Which of these 11 crystals of space group Cm comes to a band gap of 0.5 eV within 0.1 eV? Candidates are taken one at a time, with PBEsol calculations in VASP 6.6.1. For each candidate, the formation energy from previous calculations is listed below.

| candidate | formation energy (eV/atom) |
|---|---|
| Al3Ga2Sb4As | −0.149 |
| Al6GaAs6P | −0.434 |
| Cd6TeSe3S2 | −0.539 |
| CdNiTe2 | −0.088 |
| MgZn2CdSe2S2 | −0.828 |
| Al4GaInP6 | −0.478 |
| Zn5SeS4 | −0.780 |
| Be6Te5S | −0.436 |
| Co2NiRuSi8 | −0.502 |
| VMoSiGe3 | −0.297 |
| TiVSiGe | −0.419 |

For crystals of space group Cm, earlier data show a smaller band gap mostly accompanying a higher formation energy. That trend informs which candidate comes next.

A first run on Zn5SeS4 returns a band gap of 1.8 eV. Since that is too high, TiVSiGe is run next for its higher formation energy (−0.419 eV/atom). It gives 0.0 eV. The last two results, joined by a straight line, point to a formation energy of about −0.519 eV/atom. Running Co2NiRuSi8 (−0.502 eV/atom), the nearest remaining, gives 0.0 eV. That is too low, so a crystal with a lower formation energy is next: Cd6TeSe3S2, whose formation energy is −0.539 eV/atom. It gives 0.6 eV. That matches the target of 0.5 eV. Search closed after four runs.